We search 13 crystals that contain iridium for a density of states near the Fermi level of 0.75 states/eV per atom, allowing 0.04 states/eV per atom. The candidates are calculated one after another with r2SCAN, using VASP 6.6.1. These calculations use structures that had already been relaxed with PBEsol.

Below, each candidate is listed with its mean atomic mass, which is known beforehand.

| candidate | structure | mean atomic mass (u) |
|---|---|---|
| Al2CoIr | Pmma | 76 |
| Al5Rh4Ir | P4/m | 74 |
| CuIr | WC type | 128 |
| Al4Ni3Cu2Ir | P3m1 | 60 |
| KYIrO4 | I4mm | 55 |
| CuIr2 | I4/mcm | 149 |
| Al3CoIr4 | P3m1 | 114 |
| Al2Cd4AuIr | R3m | 112 |
| Fe2CoPt2Ir3 | Pmm2 | 142 |
| NbCo2Ir | P4/mmm | 101 |
| NiIrSiGe | Pmn2_1 | 88 |
| CoIr2 | CdI2 type | 148 |
| AlFe2Ir | P4/mmm | 83 |

Among crystals that contain iridium, a higher mean atomic mass mostly goes with a higher density of states near the Fermi level, according to earlier results. We use this to choose the next candidate.

First, Al2CoIr is calculated. The result is 0.31 states/eV per atom. The value falls short of the target, which points to a crystal with a higher mean atomic mass. Al3CoIr4 has 114 u, and its calculation gives 0.50 states/eV per atom. Too low. A higher mean atomic mass should help, so the next candidate is Fe2CoPt2Ir3, with a mean atomic mass of 142 u. It gives 0.74 states/eV per atom. No further crystals need to be checked, since this one is within the tolerance of the target.